Finding the strain along [110] under uniaxial stress that gives BaTiO3 (P4mm) a chosen mean nearest-neighbour distance

At which strain along [110] under uniaxial stress does the mean nearest-neighbour distance of BaTiO3 (P4mm) reach 2.0956 Å, to within 0.0010 Å? Calculations with LDA in Quantum ESPRESSO are used to find out. Calculations can be run only at the following settings: -2.4, -1.2, 0, +1.2 and +2.4 %.

The search starts at −1.2 %. The result there is 2.0757 Å. The current value is too low. It is known that stretching a crystal usually moves its atoms apart, so the appropriate next step is 0 %, for which the value is 2.0837 Å.

We are closer but not yet there. A run further on, at +2.4 %, yields 2.0982 Å. One result at 0 % and another at +2.4 % lie on either side of the target, so we take +1.2 %, which lies between them. The result is 2.0915 Å. The target of 2.0956 Å lies between the results for +1.2 % and +2.4 %, which are neighbouring settings, yet neither result falls within the tolerance. The closer of the two is +2.4 %, with 2.0982 Å. A straight line between the two results reaches the target at about +1.9 %.